Task: among 13 crystals that contain magnesium, find one with a maximum zone-centre phonon frequency without LO shift of 681.98 cm⁻¹, within 20.00 cm⁻¹. The maximum zone-centre phonon frequency without LO shift is calculated one candidate at a time with PET-OMat-S in UPET.

Earlier calculations give the volume per atom of each candidate:

| candidate | structure | volume per atom (Å³) |
|---|---|---|
| MgSiO3 | Cmcm | 8.4 |
| MgCdSeS | Cm | 26.5 |
| Mg3Zr | Cu3Au type | 22.2 |
| Mg7Pd3 | Im-3m | 20.3 |
| Na2Mg2TeC | Pmm2 | 24.7 |
| MgIrAs2 | R3m | 23.9 |
| MgAl2Se4 | I-42m | 25.8 |
| MgCd3Se2S2 | Cm | 27.2 |
| MgCu2SiS4 | I-42m | 18.9 |
| MgGaInO4 | Imma | 12.1 |
| MgAlInO4 | R3m | 11.5 |
| MgBeCd2S4 | P3m1 | 22.4 |
| MgAuP | P-62m | 17.7 |

Earlier results for crystals that contain magnesium show that a larger volume per atom mostly goes with a lower maximum zone-centre phonon frequency without LO shift. This guides the choice.

MgCdSeS comes first, with a maximum zone-centre phonon frequency without LO shift of 329.68 cm⁻¹.

Too low. A crystal with a smaller volume per atom comes next: MgGaInO4, at 12.1 Å³. It gives 608.97 cm⁻¹.

The last result is below the target, so the search moves to a smaller volume per atom. MgSiO3, with 8.4 Å³, gives 785.60 cm⁻¹.

The last two points suggest, on a straight line, a volume per atom of about 10.6 Å³. With 11.5 Å³, MgAlInO4 is the closest remaining choice, giving 686.44 cm⁻¹.

This is the crystal that was looked for.